Calculations with PBEsol in ABINIT 10.8.3 are used to find the biaxial strain in the (001) plane at which Ba2HfTiO6 (Amm2) has a volume per atom of 13.79 Å³. A deviation of up to 0.04 Å³ is accepted. Only -2, -1, 0, +1 and +2 % are possible as settings for the runs.

The search starts at 0 %. The result is 13.62 Å³. The current result is too low, and stretching a crystal usually gives it more volume. The search therefore continues with +1 %, which gives 13.81 Å³. This is within the tolerance, and the search ends after two runs.